A target minimum direct gap among crystals of space group R3m

Which of 13 crystals of space group R3m has a minimum direct gap of 0.62 eV, within 0.10 eV? Candidates are calculated one at a time, using r2SCAN in VASP 6.6.1. Before these calculations, each structure was relaxed with rev-vdW-DF2. Each candidate's mean atomic mass is listed below. No calculation is needed for it.

| candidate | mean atomic mass (u) |
|---|---|
| MoTe2 | 117 |
| GeSb2Te3S | 104 |
| HgSnS2 | 96 |
| ZnSnS2 | 62 |
| GaInAsCl | 74 |
| InPO3 | 39 |
| SnBiSbTe4 | 137 |
| ScGeBiTe4 | 120 |
| PbSnS2 | 98 |
| CdSnS2 | 74 |
| NbPb3PO8 | 67 |
| GePbAsP | 96 |
| BN | 12 |

Earlier results cover crystals of space group R3m. In these, the minimum direct gap is mostly smaller where the mean atomic mass is higher. The search uses this as a guide. The first candidate is InPO3. Its minimum direct gap comes out at 1.59 eV. Too high. ZnSnS2, with a higher mean atomic mass of 62 u, comes next. It yields 1.48 eV. The result exceeds the target. So the search moves to a higher mean atomic mass, picking GaInAsCl (74 u). The result is 1.50 eV. The rule of thumb fails for GaInAsCl. The result moved away from the target. The mean atomic mass is only a partial guide. Since the result lies above the target, the next candidate should have a higher mean atomic mass. The crystal HgSnS2, with 96 u, gives 0.68 eV. HgSnS2 gives 0.68 eV. This meets the target, after four runs.